### Which of the crystals that contain mercury meets a band gap target

Question: which of 14 crystals that contain mercury has a band gap of 1.317 eV, within 0.070 eV? The band gap is calculated for one candidate at a time with PBE in the unnamed plane-wave code.

Known formation energy per candidate, taken from previous calculations:

```
candidate,structure,formation energy (eV/atom)
Rb3KHg2O4,Amm2,-1.050
ZnHgS2,P4/mmm,-0.170
ZnHgSiS4,I-4,-0.556
Hg2BiBr,R-3m,-0.098
Cs2HgPdICl5,I4mm,-1.171
HgPbS2,I4/mcm,-0.184
Zn3CdHgSe5,Imm2,-0.580
Na2Hg,I4/mcm,-0.187
MnHgS2,P-4m2,-0.350
CaMg2HgSe4,R3m,-1.084
AuHgGe8,C222,0.229
Mg3ZnHg2Se6,P3m1,-0.796
GaHg2PtPb2,R-3m,-0.049
Be3HgO4,I-42m,-1.838
```

For crystals that contain mercury, formation energy and band gap have mostly moved in opposite directions in earlier results: a higher formation energy, a smaller band gap. Candidates are picked accordingly.

Run 1: CaMg2HgSe4. Result 0.632 eV. Since the value is below the target, Be3HgO4 follows, with its lower formation energy of -1.838 eV/atom. It gives 1.610 eV. The result is too high. The next candidate is Cs2HgPdICl5, with a higher formation energy of -1.171 eV/atom. It gives 1.365 eV. This crystal meets the target within tolerance, found after three runs. End of search.